Identifying a crystal with a prescribed Debye temperature among crystals of space group Immm

The goal was to identify which of 11 crystals of space group Immm has a Debye temperature of 641.5 K to within 10.0 K. For this purpose, the Debye temperature was calculated with MACE-MPA-0 in MACE 0.3.16, one candidate after another. As a guide to the search, the table below lists the mean atomic mass of each candidate, which is already known.

\begin{tabular}{lr}
\hline
candidate & mean atomic mass (u) \\
\hline
ZrIn2N3 & 60.5 \\
YSc2N3 & 36.8 \\
K2TiO3 & 29.0 \\
TaNbAl2O8 & 38.0 \\
Sr3Cu2O5 & 47.0 \\
Li2TiO3 & 18.3 \\
Co4NiSi10 & 38.4 \\
Na2TiO3 & 23.6 \\
YScB4 & 29.5 \\
MnCo5NiPt & 75.4 \\
Zr2InN3 & 56.5 \\
\hline
\end{tabular}

Since earlier results for crystals of space group Immm show that a lower Debye temperature is mostly found where the mean atomic mass is higher, the search was directed accordingly.

The initial calculation, for MnCo5NiPt, gives 449.1 K.

As the value lies below the target, the search continued with Zr2InN3, which has a lower mean atomic mass of 56.5 u and gives 458.9 K.

The value falls short of the target, and we therefore selected TaNbAl2O8, whose mean atomic mass of 38.0 u is lower. Its calculation gives 638.0 K.

The crystal thus meets the target of 641.5 K within the tolerance and is the one the search was aimed at.